To find out at which biaxial strain in the (001) plane the density of states near the Fermi level of NbAlCoRu (P4mm) equals 0.75 states/eV per atom within 0.01 states/eV per atom, a series of PBEsol runs was made in GPAW. The available runs cover -2.4, -1.6, -0.8 and 0 %, and nothing in between or beyond.

The first run, at 0 %, gives 0.72 states/eV per atom.

At the end of the range, the first run gave a value that is too low. That leaves settings on one side only. Next is −1.6 %, which gives 0.81 states/eV per atom.

From the last two runs, a linear estimate gives roughly −0.53 %. The next run is at −0.8 %, the nearest available, and gives 0.75 states/eV per atom.

That result is within the tolerance, which ends the search.